Share of Ti replaced by Hf as a handle on the distance to the site's neighbours of Ti4AlRu5 (P4/mmm)

In this exercise, the share of Ti replaced by Hf is varied until the distance to the site's neighbours of Ti4AlRu5 (P4/mmm) lies within 0.0020 Å of 2.8476 Å. The distance to the site's neighbours is calculated with HSE12s in the unnamed code. The settings that can be run are 0, 5, 12.5 and 25 %, and nothing in between.

Starting at 25 %, the result is 2.8880 Å. Since the starting setting was an extreme one and its result came out too high, the search can only move in one direction. Trying 12.5 % gives 2.8468 Å. With this, the result is within the tolerance and we stop after two runs.